This entry determines the biaxial strain in the (0001) plane at which S (P3_121) attains a minimum direct gap of 3.15 eV, within a tolerance of 0.01 eV. The calculations use HSE06@PBE and were run in GPAW. Structural relaxation preceded these calculations and was carried out with PBE+D3(BJ). It should be understood that results can be obtained solely at 0, +0.75, +1.5 and +2.25 %.

The first run, at +1.5 %, gives 3.25 eV.

The result lies above the target. To establish which way to move, a second run is made at +0.75 %, yielding 3.20 eV.

On a linear estimate from the preceding two runs, the target should be met near 0.00 %. The next run is at 0 %, the nearest setting available, and gives 3.15 eV.

The deviation from the target is within the tolerance, and the search ends here.